The aim here is to find the thickness of a film with (110) faces at which BP (zinc blende) attains a mean nearest-neighbour distance of 1.932 Å, to within 0.002 Å. The answer comes from calculations with r2SCAN, run in VASP 6.6.1. Within this study, a crystal can be computed at 6.4, 11.2, 16 and 20.8 Å only.

Starting at 6.4 Å gives a value of 1.910 Å. With the extreme setting of the first run giving too low a result, every remaining candidate lay on a single side of it. Of these, 16 Å was tried next, and the calculation returned 1.941 Å.

As the target lies between the outcomes at 6.4 Å and 16 Å, the following calculation is placed at 11.2 Å, and it returns 1.932 Å. The result falls within the tolerance, which concludes the search.